The question is at which pressure the volume per atom of W2MoO9 (Cmmm) reaches 15.3 Å³, within 0.1 Å³. Calculations with PBE in VASP answer it. Calculations are available only at 0, 2.5, 5, 7.5 and 10 GPa.

The initial run at 5 GPa yields 14.9 Å³.
The result is too low, and because pressure lowers the volume per atom, the search moves to 2.5 GPa, where the value is 15.1 Å³.
A linear estimate from the last two runs puts the target near 0.0 GPa. The closest setting available is 0 GPa, which gives 15.3 Å³.
This lies within the tolerance, and the search ends after three runs.